Which pressure puts the minimum direct gap of ScAl2Ga3N6 (P3m1) at 3.80 eV, allowing 0.02 eV either way? Runs with HSE03 in VASP provide the answer. The crystal structures were relaxed beforehand with PBE. Runs were possible at a fixed set of values, namely 0, 2, 4 and 8 GPa.

The search begins at 0 GPa, which gives 3.48 eV.

The first run sat at one end of the range of settings, and its result came out too low. That leaves settings on one side only. The next run, at 2 GPa, gives 3.57 eV.

A straight line through the last two runs reaches the target at about 7.1 GPa. The nearest available setting is 8 GPa, which gives 3.81 eV.

The value falls within the tolerance. With three runs, the search is complete.

The table below lists every run described above, in the order in which it was made.

```
pressure (GPa)  minimum direct gap (eV)
0                                  3.48
2                                  3.57
8                                  3.81
```